**Finding a target maximum zone-centre phonon frequency without LO shift among crystals of space group Cm**

Task: which of 13 crystals of space group Cm has a maximum zone-centre phonon frequency without LO shift of 296.17 cm⁻¹, within 20.00 cm⁻¹? We calculate the maximum zone-centre phonon frequency without LO shift with SevenNet-l3i5 in SevenNet, one candidate at a time. We already know the bulk modulus of every candidate from earlier calculations:

| candidate | bulk modulus (GPa) |
|---|---|
| NaLiY2Te4 | 23.45 |
| AlIn2B2P5 | 86.19 |
| YScGaN3 | 122.65 |
| MgZn4CdO6 | 119.74 |
| AlGaIn3As5 | 54.33 |
| Al4As3P | 71.41 |
| Si5Ge2SnC4 | 106.38 |
| MgZn2Cd3O6 | 105.00 |
| CuAgGeS3 | 62.09 |
| Mg2Sn2SeS3 | 32.21 |
| Zn6Al3GaO12 | 164.37 |
| Al4GaInN6 | 177.32 |
| NiCuAgPd | 141.70 |

We use a trend from earlier results. In crystals of space group Cm, a higher bulk modulus usually comes with a higher maximum zone-centre phonon frequency without LO shift.

The search begins with MgZn4CdO6, which gives 558.94 cm⁻¹. The value is above the target. So the next crystal should have a lower bulk modulus. AlGaIn3As5 has 54.33 GPa, and it gives 323.06 cm⁻¹. A straight line through the last two results puts the target at a bulk modulus of about 46.87 GPa. Of the crystals left, Mg2Sn2SeS3 comes nearest, with 32.21 GPa. It gives 300.50 cm⁻¹. This is the crystal we were looking for.